## Finding the biaxial strain in the (001) plane that gives BP (zinc blende) a chosen in-plane stress

We want the in-plane stress of BP (zinc blende) to come to -6.707 GPa, give or take 1.000 GPa, by changing the biaxial strain in the (001) plane. Each run is a calculation with PBEsol in Quantum ESPRESSO 7.5. Only the following settings are available for runs: -3, -1.5, +1.5 and +3 %.

A first calculation at +1.5 % yields 5.539 GPa. Because more stretching needs more tensile stress, a result that is too high points toward -3 %. Running at -3 %, we obtain -12.979 GPa.

If the value changes linearly, the target lies at about -1.5 %. So we take -1.5 %, the nearest setting, and find -6.159 GPa. Since this is within the tolerance, the search is finished after three runs.

The following table gathers each run mentioned above, arranged in the order in which it was made.

| strain (%) | in-plane stress (GPa) |
|---|---|
| 1.5 | 5.539 |
| -3 | -12.979 |
| -1.5 | -6.159 |